Selecting from crystals with the cubic Laves structure by formation energy

Which of 10 crystals with the cubic Laves structure has a formation energy of -0.131 eV/atom, within 0.010 eV/atom? We calculate the formation energy candidate by candidate with r2SCAN in the unnamed code. Before the search starts, we list the mean nearest-neighbour distance of each candidate from earlier calculations.

```json
[
  {"candidate": "KBi2", "mean nearest-neighbour distance (Å)": 3.57},
  {"candidate": "TaV2", "mean nearest-neighbour distance (Å)": 2.65},
  {"candidate": "MgAg2", "mean nearest-neighbour distance (Å)": 2.89},
  {"candidate": "TiZn2", "mean nearest-neighbour distance (Å)": 2.65},
  {"candidate": "NaBi2", "mean nearest-neighbour distance (Å)": 3.51},
  {"candidate": "RbBi2", "mean nearest-neighbour distance (Å)": 3.61},
  {"candidate": "CaPt2", "mean nearest-neighbour distance (Å)": 2.86},
  {"candidate": "V2W", "mean nearest-neighbour distance (Å)": 2.60},
  {"candidate": "CsBi2", "mean nearest-neighbour distance (Å)": 3.66},
  {"candidate": "HfMo2", "mean nearest-neighbour distance (Å)": 2.82}
]
```

Among crystals with the cubic Laves structure, a larger mean nearest-neighbour distance has mostly gone together with a lower formation energy in earlier results, and the search makes use of this.

For MgAg2, the first candidate, we obtain a formation energy of -0.051 eV/atom. To lower the result, we pick NaBi2, whose mean nearest-neighbour distance is larger at 3.51 Å. The calculation gives -0.135 eV/atom. The value meets the target of -0.131 eV/atom within the tolerance, so this crystal is the one we want.